Problem: which of 13 crystals that contain indium has an effective electron mass of 0.36 mₑ, within 0.02 mₑ? We calculate the effective electron mass one candidate at a time, with SCAN in VASP. The crystal structures were relaxed beforehand with PBEsol. Earlier calculations provide one number per candidate, the minimum direct gap. The table shows them.

\begin{tabular}{lr}
\hline
candidate & minimum direct gap (eV) \\
\hline
ScGaInN3 (P3m1) & 2.2 \\
Y3InN4 (I4/mmm) & 1.3 \\
Al2GaIn2Sb5 (Cm) & 0.5 \\
AlInCu2O4 (P-3m1) & 1.8 \\
Al2Ga3InN6 (P3m1) & 1.2 \\
Al5InSb2As4 (Pmm2) & 0.9 \\
AlGaInAs3 (Pmm2) & 0.7 \\
Sc3In2N5 (R-3m) & 2.3 \\
GaIn3O6 (R3) & 2.1 \\
Sc3GaIn3N7 (R3m) & 1.3 \\
Al2InB3N6 (P3m1) & 0.9 \\
Sc5InN6 (C2/m) & 1.9 \\
Al2Ga2InSb5 (Imm2) & 0.4 \\
\hline
\end{tabular}

Earlier results give us a guide for crystals that contain indium. The minimum direct gap and the effective electron mass mostly rise together in them. So a larger minimum direct gap points to a larger effective electron mass.

The first candidate is Al2GaIn2Sb5. Its effective electron mass comes out as 0.03 mₑ. The last result lies below the target. We pick Sc3GaIn3N7, since its minimum direct gap of 1.3 eV is larger. Its result is 0.37 mₑ. This is within the tolerance. So this crystal is the one we were looking for.